## Y2ScNbO7 (Cm): setting the mean nearest-neighbour distance by changing the biaxial strain in the (010) plane

The target is a mean nearest-neighbour distance of 1.9615 Å for Y2ScNbO7 (Cm), with a tolerance of 0.0005 Å. The biaxial strain in the (010) plane is varied, and each setting is calculated with PET-OMAD-S in UPET. Only the values -2.4, -1.2, 0, +1.2 and +2.4 % can be sampled in the calculations.

The first run, at 0 %, gives 1.9637 Å. The value is too high at this point. We moved to -2.4 %, since stretching a crystal usually moves its atoms apart. The new value is 1.9591 Å. A straight line through the last two runs reaches the target at about -1.1 %. The nearest available setting is -1.2 %, which gives 1.9613 Å. This value is close enough to the target. The search is complete after three runs.

The table below lists all runs in the order in which they were made.

| strain (%) | mean nearest-neighbour distance (Å) |
|---|---|
| 0 | 1.9637 |
| -2.4 | 1.9591 |
| -1.2 | 1.9613 |